At which biaxial strain in the (100) plane does the density of CoAgSi2 (Pmc2_1) come to 6.78 g/cm³, within 0.01 g/cm³? We answer this with calculations using PBEsol in Quantum ESPRESSO. Runs are possible only at -3, -2, -1 and 0 %, and the search therefore stays within this set.

We begin with a run at -3 %. It gives 6.86 g/cm³.
The current value is too high. Since stretching a crystal usually lowers its density, the search moves to -2 %, which gives 6.82 g/cm³.
A straight line through the last two runs reaches the target at about -1.0 %. The nearest available setting is -1 %, and it gives 6.78 g/cm³.
This lies within the tolerance, and the search ends after three runs.